### Tuning the density of states near the Fermi level of TiRu (CsCl type) by thickness of a film with (110) faces

Question: at which thickness of a film with (110) faces does the density of states near the Fermi level of TiRu (CsCl type) come to 0.656 states/eV per atom, within 0.004 states/eV per atom? I answer it with r2SCAN calculations in VASP 6.6.1. Runs are possible at 6.5, 8.6, 10.8 and 12.9 Å only.

First run, at 12.9 Å: 0.569 states/eV per atom. Since the first run sat at an extreme setting and gave too low a value, only one direction is left to search. The next run used 8.6 Å. It gave 0.631 states/eV per atom. The last step went the right way, only not far enough. At 6.5 Å the result is 0.657 states/eV per atom. This is close enough to 0.656 states/eV per atom. The search ends after three runs.